**Locating the target elastic constant C12 in a screen of crystals of two elements**

We look for a crystal among 10 crystals of two elements with an elastic constant C12 of 34 GPa, to within 4 GPa. Each run covers one candidate, with revTPSS in VASP.

Earlier calculations have already provided the mean nearest-neighbour distance of every candidate:

```
candidate    structure  mean nearest-neighbour distance (Å)
PbS          rock salt                                2.973
Si3Sn            P-4m2                                2.437
PtGe       zinc blende                                2.407
Sn3As4           P-43m                                2.655
RbF          rock salt                                2.845
YSb          rock salt                                3.082
YAs          rock salt                                2.898
ZrN          rock salt                                2.291
ScSb         rock salt                                2.920
Si3Ge            P-4m2                                2.371
```

Earlier results show that for crystals of two elements the mean nearest-neighbour distance and the elastic constant C12 mostly move in opposite directions: a larger mean nearest-neighbour distance, a lower elastic constant C12. The choice follows this rule. Starting with ScSb, we obtain an elastic constant C12 of 20 GPa. The result is below the target, so the next candidate has a smaller mean nearest-neighbour distance. RbF, at 2.845 Å, gives 14 GPa. Contrary to the rule of thumb, RbF moved the result away from the target. Mean nearest-neighbour distance alone does not decide it, and we go on. Since the value is too low, we pick Sn3As4, whose mean nearest-neighbour distance is smaller at 2.655 Å. The result is 31 GPa. This is the crystal that was looked for, and the search ends.